**Searching crystals that contain yttrium for a chosen effective electron mass**

This page tracks a search among 11 crystals that contain yttrium. The goal is an effective electron mass of 0.351 mₑ, give or take 0.020 mₑ. Candidates are calculated one by one with RPBE in SIESTA. The geometries come from an earlier relaxation with PBEsol. Earlier calculations give the band gap of each candidate. The table below lists them.

```
candidate           band gap (eV)
LuYO3 (P-3m1)                 4.2
YAl2GaN4 (P-42m)              2.0
Y2ScAlIn4N8 (P3m1)            1.1
YAl2GaO6 (Pm)                 2.3
LaYAl2O6 (I-42m)              3.8
YSc2InN4 (I-4m2)              0.8
Y2O3 (P-3m1)                  4.3
YAl2GaO6 (Cm)                 3.3
Y3Sc2InN6 (Cm)                0.7
LuYTa2O8 (C2)                 4.1
Y2Sc2InN5 (R3m)               0.6
```

The choice is guided by earlier results for crystals that contain yttrium. They show that a larger band gap mostly comes with a larger effective electron mass.

For LuYTa2O8, the first candidate, we get 1.481 mₑ. Above target. The next choice is Y2Sc2InN5, with a smaller band gap of 0.6 eV. Its result is 0.342 mₑ. This is the crystal the search was after. It took two runs to find it.